Search over share of O replaced by N for a target lattice parameter b in GaCuW2O8 (P2)

At which share of O replaced by N does the lattice parameter b of GaCuW2O8 (P2) reach 5.8312 Å, within 0.0090 Å? Calculations with r2SCAN in the unnamed plane-wave code answer this. At settings other than 0, 3.12, 6.25 and 12.5 %, no runs can be done.

First run: 6.25 %, giving 5.6882 Å. One point cannot show which way raises the value, so a second run is made at 3.12 %: 5.6684 Å. Wrong direction. Turning to the other side, a run at 12.5 % gives 5.8302 Å. The target of 5.8312 Å is met within the tolerance, and the search is complete after three runs.